### Pressure needed for a chosen lattice parameter b in VSnS4 (Cmmm)

I look for the pressure that gives VSnS4 (Cmmm) a lattice parameter b of 8.217 Å, within 0.004 Å. Method: PET-OMat-S, run in UPET. I can only run the calculation at 0, 0.5, 1, 1.5 and 2 GPa.

First run, at 0 GPa: 8.251 Å. Current result: too high. Because pressure usually shortens the lattice parameters, the next setting is 1 GPa. It gives 8.215 Å. This is close enough to 8.217 Å. The search ends after two runs. Interpolating between runs, I expect exactly 8.217 Å at about 0.944 GPa.